This memo sets out a search for the biaxial strain in the (10-10) plane giving Na2BrCl (R-3m) a band gap of 3.91 eV within 0.02 eV, using PBEsol calculations in FLEUR. The geometries used here are those obtained from an earlier relaxation with PBE. Runs are limited to -1, 0, +1 and +2 %, and no intermediate settings are available.

A first calculation at +1 % yields 3.96 eV. Too high, and the direction is not yet known, so a second point was taken at +2 %, giving 3.88 eV. The search ends without a match. Settings +1 % and +2 % are adjacent and bracket the target of 3.91 eV, yet both fall outside tolerance. +2 % comes closest with 3.88 eV, and linear interpolation places the target at roughly +1.6 %.